Which biaxial strain in the (001) plane brings the in-plane stress of ZrAl3 (I4/mmm) to −1.483 GPa, within 0.300 GPa, can be answered with SevenNet-l3i5 calculations in SevenNet 0.13.0, and that is what was done here. We can run the calculation at -2, -1, +1 and +2 % and at no other setting.

Starting at −2 %, the calculation yields −3.555 GPa. Because more stretching needs more tensile stress, a result that is too low points toward −1 %. Running that setting gives −1.627 GPa. With −1.627 GPa at −1 %, the target of −1.483 GPa is reached within tolerance, which took two runs.